Using CP2K with rev-vdW-DF2, we search for the pressure at which HfTe2 (CdI2 type) has a density of 8.025 g/cm³, to within 0.020 g/cm³. Runs can be done at 0, 0.5, 1 and 1.5 GPa, but not at any setting in between or beyond.

Our starting point is 1.5 GPa, which gives 8.135 g/cm³.

The value we have is too high, and we know that pressure raises the density. That points us to 1 GPa. This run gives 8.026 g/cm³.

That meets the target of 8.025 g/cm³. The search is complete after two runs.